Among 9 crystals that contain gallium, one is sought whose elastic constant C44 is 103 GPa within 4 GPa. Calculations with SevenNet-l3i5 in SevenNet 0.13.0 are run on one candidate after another.

Here is the mean nearest-neighbour distance of each candidate, from earlier calculations.

```
candidate,structure,mean nearest-neighbour distance (Å)
AlGa3In2Sb6,P3m1,2.724
ZnGa2O4,spinel,2.008
AlGa2N3,I-4m2,1.936
GaBiO3,P6_3/mmc,2.038
MgGa3InCdO8,R3m,2.046
NbMnGaCo,F-43m,2.594
Ga2Au,antifluorite,2.692
ScGaO3,R32,2.014
GaHgSbS,R3m,2.502
```

For crystals that contain gallium, the mean nearest-neighbour distance and the elastic constant C44 have mostly moved in opposite directions in earlier results. So we pick candidates with that in mind. First up is Ga2Au, with an elastic constant C44 of 3 GPa. The value falls short, so we pick AlGa2N3, with a smaller mean nearest-neighbour distance of 1.936 Å. Its result is 144 GPa. The result is too high. We move to MgGa3InCdO8, whose mean nearest-neighbour distance is larger at 2.046 Å, and get 49 GPa. Drawing a straight line through the last two results, the target should lie near a mean nearest-neighbour distance of 1.983 Å. The closest remaining candidate is ZnGa2O4 (2.008 Å), which gave 98 GPa. After four runs, nothing fits. Judging from the results and the search rule, the mean nearest-neighbour distance we need should lie between 1.936 Å and 2.008 Å, and no candidate left to try has a value there. Nearest was ZnGa2O4, with 98 GPa.